**The mean nearest-neighbour distance of ScVSi2 (Pmn2_1) as a function of biaxial strain in the (001) plane: work so far**

For ScVSi2 (Pmn2_1), the task is to tune the biaxial strain in the (001) plane until the mean nearest-neighbour distance is 2.4707 Å, within 0.0030 Å. Each setting is calculated with PBE in Quantum ESPRESSO. We can run the calculation at -2, -1, 0, +1 and +2 %, but not at settings between these values.

At 0 %, the starting point, the result is 2.4884 Å. Our current value was too high. Physics helps here: stretching a crystal usually moves its atoms apart. That fixes the side of the next setting, -2 %, and the run there gave 2.4642 Å.

From a linear estimate through the last two points, the target lies near -1.5 %. We ran the closest available setting, -1 %, and obtained 2.4783 Å. The target of 2.4707 Å lies between the results for -2 % and -1 %, which are neighbouring settings, but neither result falls within the tolerance. The closest is -2 %, at 2.4642 Å. A straight line between the two results reaches the target at about -1.5 %.